At which thickness of a film with (111) faces does the minimum direct gap of Mg2Ge (antifluorite) reach 1.430 eV, within 0.005 eV? We answered this with calculations using HSE06+D3(BJ) in VASP. The crystal structures had been relaxed beforehand with PBEsol. Calculations are available only at 7.3, 11, 14.7 and 18.4 Å, so the answer is limited to these settings.

Starting at 11 Å, we obtain 1.366 eV. The value is below the target, but a single run gives no direction, so we tried 14.7 Å next and obtained 1.400 eV. That step went the right way but not far enough, so we moved further to 18.4 Å, which gives 1.432 eV. The result falls within the tolerance, so no further runs are needed. In total the search took three runs.